Screening of films with (11-20) faces for ionisation energy

Among 9 films with (11-20) faces, a crystal is sought whose ionisation energy equals 5.463 eV, within 0.040 eV. Each candidate is calculated in turn with r2SCAN+D3(BJ)-ATM in the unnamed code. Structural relaxation preceded the calculations and was carried out with PBE.

The following table lists the band gap of each candidate, known from earlier calculations.

| candidate | crystal structure | film | band gap (eV) |
|---|---|---|---|
| AlIn4Sb3N2(11-20) | R3m | 4.1 Å | 1.4 |
| Al2Ga3AsP4(11-20) | R3m | 3.9 Å | 2.3 |
| Ga5As4P(11-20) | R3m | 8.1 Å | 1.4 |
| ZnHg2SeS2(11-20) | P3m1 | 6.2 Å | 1.4 |
| Ge3Sn(11-20) | R3m | 4.2 Å, H-capped | 1.8 |
| AlInAs2(11-20) | R3m | 8.4 Å | 1.6 |
| Zn2Hg3Te3Se2(11-20) | R3m | 8.9 Å | 1.2 |
| CsKPtBr3Cl3(11-20) | R3m | 11.2 Å | 1.9 |
| MgZn3Se2S2(11-20) | P3m1 | 8.0 Å | 2.8 |

Among films with (11-20) faces, a larger band gap has mostly gone with a higher ionisation energy in earlier results. The choice of candidate follows this.

The search starts with CsKPtBr3Cl3(11-20), whose ionisation energy is found to be 6.954 eV. This is too high, so a crystal with a smaller band gap comes next: Zn2Hg3Te3Se2(11-20), whose band gap is 1.2 eV. It gives 5.459 eV. Since its value falls within the tolerance, this crystal is the one sought.